## The minimum direct gap of crystals of space group P-43m and a search for a set value

Goal: a minimum direct gap of 1.5 eV, within 0.1 eV, among 11 crystals of space group P-43m. Candidates are calculated singly with LDA in FLEUR. Before these calculations, all structures were relaxed with a different method, PBE. For all candidates, the mean atomic mass is known in advance:

| candidate | mean atomic mass (u) |
|---|---|
| GaB3P4 | 28.26 |
| Al4AsP3 | 34.47 |
| Al3GaP4 | 34.32 |
| GeC7 | 19.59 |
| SnC7 | 25.35 |
| GaIn3P4 | 67.26 |
| SiC7 | 14.02 |
| LiAg3Cl4 | 59.04 |
| Ga4AsP3 | 55.84 |
| AlIn3P4 | 61.92 |
| Cd4Te3Se | 113.93 |

Guide for the search: in earlier results for crystals of space group P-43m, a higher mean atomic mass mostly came with a smaller minimum direct gap.

Starting with Ga4AsP3, the minimum direct gap comes out as 1.0 eV. This is too low, so the next candidate has a lower mean atomic mass: Al3GaP4, at 34.32 u. It gives 1.5 eV. The match is within the tolerance, so the search over crystals is complete.